Search among 12 crystals that contain niobium for a Young's modulus of 322 GPa (tolerance 10 GPa). Each candidate run separately, PET-OMAD-S in UPET.

From earlier calculations, formation energy is already available for each candidate:

```json
[
  {"candidate": "Ta3Nb3Pb2 (R32)", "formation energy (eV/atom)": 0.1601},
  {"candidate": "ZrHfNbN3 (Imm2)", "formation energy (eV/atom)": -1.7129},
  {"candidate": "Zr2Nb4C3 (P-3m1)", "formation energy (eV/atom)": -0.5700},
  {"candidate": "TaNbRe2Si8 (P-1)", "formation energy (eV/atom)": -0.4870},
  {"candidate": "Ti2Nb2MoN5 (Cm)", "formation energy (eV/atom)": -1.3230},
  {"candidate": "YNbB4 (Pmmm)", "formation energy (eV/atom)": -0.7551},
  {"candidate": "ZrNb2PdSi4 (Pm)", "formation energy (eV/atom)": -0.6252},
  {"candidate": "ZrNbPd2Si4 (Pm)", "formation energy (eV/atom)": -0.5502},
  {"candidate": "Ta3Nb (P2/m)", "formation energy (eV/atom)": 0.0003},
  {"candidate": "TaNbC2 (Cm)", "formation energy (eV/atom)": -0.6643},
  {"candidate": "NbAlRu2 (Heusler)", "formation energy (eV/atom)": -0.6376},
  {"candidate": "Nb6BiSb (Pm-3)", "formation energy (eV/atom)": -0.1794}
]
```

Previous results for crystals that contain niobium: higher formation energy, mostly lower Young's modulus. Used to order the candidates.

1. The first candidate, Ta3Nb, gives 68 GPa.
2. Below target, so lower formation energy next: YNbB4, formation energy -0.7551 eV/atom, gives 425 GPa.
3. From the last two results, linearly, target at formation energy ≈ -0.5372 eV/atom. ZrNbPd2Si4 comes closest with -0.5502 eV/atom and gives 120 GPa.
4. A line through the last two points gives formation energy near -0.6859 eV/atom. TaNbC2, at -0.6643 eV/atom, is nearest. Result 379 GPa.
5. Linear estimate puts the formation energy at about -0.6392 eV/atom, so NbAlRu2 (-0.6376 eV/atom) is next. It gives 319 GPa.

That meets the target of 322 GPa, so this crystal is the one looked for. Stopped after five runs.